**Exercise: finding a target band gap among crystals that contain phosphorus**

Which of 11 crystals that contain phosphorus has a band gap of 0.55 eV, to within 0.05 eV? The band gap is calculated for one candidate at a time, with PBE+D3 in GPAW. The crystal structures had been relaxed with r2SCAN before these calculations were carried out. For every candidate, the mean atomic mass is already known and is given in the following table.

| candidate | structure | mean atomic mass (u) |
|---|---|---|
| Al2In4Sb3P3 | Cm | 81.0 |
| Al4SbP3 | Amm2 | 40.3 |
| BeCdSn2P4 | I-4 | 60.3 |
| Al2In2BP5 | Cm | 44.9 |
| Ga4In4As3P5 | Amm2 | 69.9 |
| AlPO4 | P3_121 | 20.3 |
| In4SbP3 | Amm2 | 84.2 |
| Al4BP5 | Cm | 27.4 |
| AlIn2AsP2 | Cm | 65.6 |
| In4BP5 | Cm | 62.5 |
| Al8In2Sb5P5 | Cm | 60.5 |

In earlier results for crystals that contain phosphorus, crystals with a higher mean atomic mass have usually had a smaller band gap. The search makes use of this trend.

1. The search begins with Al2In4Sb3P3, for which the result is 0.00 eV.
2. This is too low, so the next candidate should have a lower mean atomic mass: Ga4In4As3P5, with 69.9 u. It gives 0.57 eV.

The target of 0.55 eV is met within the tolerance, so this is the crystal we wanted.